At what biaxial strain in the (11-20) plane does Hf3Ru3As2P (P-6) reach an in-plane stress of -6.3 GPa, within 1.0 GPa? I addressed this with a series of PBEsol calculations in GPAW 26.7.0. Calculations can be carried out only at the following settings: -3, -1.5, +1.5 and +3 %.

I began at -3 % and obtained -12.1 GPa. It is known that more stretching needs more tensile stress. As my value so far was too low, I moved to -1.5 %, where the calculation gave -5.8 GPa.

This is close enough to -6.3 GPa to fall within the tolerance, so no further runs were needed. Between the computed settings, -6.3 GPa would be reached exactly at approximately -1.62 %.